The task is to find the share of Si replaced by In at which SiS2 (P2_1/c) has a lattice parameter a of 6.20 Å, within 0.01 Å. The runs use SevenNet-0+D3(BJ) in SevenNet 0.13.0. Only the following settings are available: 0, 6.25, 12.5 and 25 %.

The search begins at 12.5 %, with a result of 6.14 Å. A second run is needed to find the direction, since the value is too low. At 0 % it gives 6.20 Å. The target was 6.20 Å. This result is within the tolerance, so the search ends.